For 13 films that contain yttrium I look for a density of states near the Fermi level of 0.584 states/eV per atom, allowing 0.030 states/eV per atom. The density of states near the Fermi level is calculated in the unnamed code with PBEsol, one candidate after another. I list the mean nearest-neighbour distance of each candidate as found in earlier calculations.

| candidate | crystal structure | film | mean nearest-neighbour distance (Å) |
|---|---|---|---|
| Y4TaN5(110) | I4 | 15.8 Å | 2.2115 |
| Y4HfN5(110) | I4/m | 5.3 Å | 2.2113 |
| Y2Mn2AlSb(010) | Amm2 | 5.9 Å | 2.6882 |
| Y2Al3SiSn(010) | Cm | 4.1 Å | 2.7123 |
| Y4InAgHg2(11-20) | R-3m | 7.8 Å | 3.0945 |
| Y2AlRe2Sb(010) | Amm2 | 8.4 Å | 2.6732 |
| Y2CO(10-10) | R-3m | 4.0 Å | 2.1678 |
| YCu2Si2(100) | I4/mmm | 5.9 Å | 2.4501 |
| CeYAl6(111) | – | 10 Å, Y at the surface | 2.9100 |
| LuYS2(001) | – | 11 Å, Y at the surface | 2.6705 |
| YSn3(111) | Cu3Au type | 8.1 Å | 3.1760 |
| Th8Y2Al5(101) | – | 11 Å, Y at the surface | 3.0159 |
| SrYCoO4(100) | I4mm | 9.2 Å | 2.0203 |

I choose candidates with the help of earlier results for films that contain yttrium: in these, the mean nearest-neighbour distance and the density of states near the Fermi level mostly rise together, so a larger mean nearest-neighbour distance points to a higher density of states near the Fermi level. A first calculation, for Y4HfN5(110), gives a density of states near the Fermi level of 0.356 states/eV per atom. Too low. I therefore pick YCu2Si2(100), whose mean nearest-neighbour distance is larger at 2.4501 Å, and obtain 0.570 states/eV per atom. With this result the crystal matches the target, and I stop.